### Setting the volume per atom of K2Sn2O3 (I2_13) by biaxial strain in the (111) plane

For K2Sn2O3 (I2_13), which biaxial strain in the (111) plane gives a volume per atom of 20.244 Å³ within 0.050 Å³? Calculations with WC in SIESTA answer this. The run grid is fixed at -0.8, 0, +0.8 and +1.6 %. Points between these settings cannot be run.

The first run is at 0 %. It gives 20.335 Å³. Current result: too high. From physics, stretching a crystal usually gives it more volume. So the search moves to -0.8 %. Result: 20.087 Å³. No setting meets the tolerance. The target 20.244 Å³ lies between the results for -0.8 % and 0 %, two neighbouring settings. Neither is close enough. The nearest is 0 %, with 20.335 Å³. A straight line between the two results reaches the target at about -0.29 %.